### Which of the crystals that contain oxygen has the wanted minimum direct gap

Search over 13 crystals that contain oxygen. Target minimum direct gap: 3.663 eV within 0.200 eV. Each candidate is a separate revPBE+D3(BJ) calculation in CP2K. Geometry relaxation was done separately, using PBEsol.

Known mean atomic mass of each candidate:

| candidate | mean atomic mass (u) |
|---|---|
| Al2O3 (R-3c) | 20 |
| Ba8Sb4H2O (I4/mmm) | 107 |
| SiGeO4 (Pmn2_1) | 27 |
| ZnGa4CdO8 (F-43m) | 42 |
| InGaZnO4 (R3m) | 45 |
| Si2GeO6 (C2) | 25 |
| SiO2 (Ima2) | 20 |
| K2HgO2 (I4/mmm) | 62 |
| Si2Bi3PO14 (P1) | 47 |
| Cu2Ag2TeO6 (C2/m) | 51 |
| MgZnCdO3 (P3m1) | 42 |
| BPO4 (C2) | 18 |
| GaAgO2 (R3m) | 52 |

Known trend for crystals that contain oxygen: as mean atomic mass rises, minimum direct gap mostly falls. The choice of candidates follows this. The search starts with MgZnCdO3, which gives 0.166 eV. That is too low. Next comes a crystal with a lower mean atomic mass: BPO4, at 18 u. It gives 3.756 eV. This is the crystal the search was for. The search ends.